Which of 11 crystals that contain lithium has a transverse speed of sound of 1.9 km/s, within 0.1 km/s? The transverse speed of sound was calculated for one candidate at a time with PBE in GPAW.

Values of the volume per atom from earlier calculations are available for all candidates and are shown in the table.

| candidate | structure | volume per atom (Å³) |
|---|---|---|
| Li2LaAl | Heusler | 21.408 |
| Li2ZnCdAs2 | P-4m2 | 19.398 |
| NaLiS | half-Heusler | 19.954 |
| LiCrRu2 | Heusler | 12.391 |
| LiMgAl | half-Heusler | 20.878 |
| LiAl5S8 | F-43m | 18.285 |
| Li4Zn3CdAs4 | P-43m | 18.579 |
| K2LiSb | Cmcm | 36.097 |
| LiMg | CsCl type | 20.190 |
| Li3In | Fm-3m | 18.350 |
| Li6MnCl8 | Fm-3m | 18.502 |

In earlier results for crystals that contain lithium, crystals with a larger volume per atom have mostly shown a lower transverse speed of sound. This observation is used to choose among the candidates.

Starting with LiCrRu2, the result is 2.9 km/s.

The next candidate is LiMgAl, selected for its larger volume per atom of 20.878 Å³, since the previous value was too high. Its result is 1.9 km/s.

The result falls within the tolerance, so this crystal is the one that was looked for, and the search ends after two runs.